# Setting the share of Mg replaced by Zn for a given mean nearest-neighbour distance of MgO (rock salt)

The mean nearest-neighbour distance of MgO (rock salt) is to be brought to 2.1760 Å, within 0.0010 Å, by choice of the share of Mg replaced by Zn. Runs at several settings are calculated with RPBE in SIESTA 5.4.2. Only the settings 0, 25, 50, 75 and 100 % can be used for the runs.

A first run at 50 % gives 2.1727 Å. This lies below the target. To see which way to go, a second run is made at 100 %, which gives 2.1849 Å.

A straight line through the last two runs reaches the target at about 64 %. The nearest available setting, 75 %, gives 2.1797 Å. No available setting gives a result within the tolerance. The target of 2.1760 Å lies between the results for the neighbouring settings 50 % and 75 %, but neither result is close enough. The closest is 50 %, with 2.1727 Å. A straight line between the two results reaches 2.1760 Å at about 62 %.

A complete list of the runs described above is given in the following table, in order of execution.

| share replaced (%) | mean nearest-neighbour distance (Å) |
|---|---|
| 50 | 2.1727 |
| 100 | 2.1849 |
| 75 | 2.1797 |